Sought: the isotropic strain that gives LiC (Immm) a pressure of 8.6 GPa ± 0.7 GPa. Method: PBEsol. Program: the unnamed code. Calculations are available only at -4.52, +0.52, +2.22 and +5.79 %.

The first run, at +5.79 %, gives -5.6 GPa. The result is too low. The next setting, +2.22 %, was taken on the side indicated by the fact that compressing the lattice raises the pressure. It gave -2.6 GPa. The target has not yet been reached in this direction. At +0.52 %, further on, the value is -0.7 GPa. Right direction, insufficient step. Continuing to -4.52 % gives 8.2 GPa. This meets the target within the tolerance. No further runs were made.

Complete list of runs, in order of execution:

| strain (%) | pressure (GPa) |
|---|---|
| 5.79 | -5.6 |
| 2.22 | -2.6 |
| 0.52 | -0.7 |
| -4.52 | 8.2 |